Calculations with PBEsol in the unnamed code are used to determine the biaxial strain in the (001) plane at which CoPt7 (Fm-3m) has a magnetocrystalline anisotropy per volume of 0.3 MJ/m³, to within 0.1 MJ/m³. Calculations are available only at the following settings: -1, 0, +1 and +2 %.

A first calculation at 0 % gives a value of 0.0 MJ/m³.

This is too low, and a single run does not show which way to go, so a second run is made at +1 %. It gives -0.3 MJ/m³.

A linear estimate from the last two results places the target near -1.0 %. We therefore run at -1 %, the closest available setting, and obtain 0.3 MJ/m³.

That result is close enough to the target, so no further runs are needed. In total the search took three runs.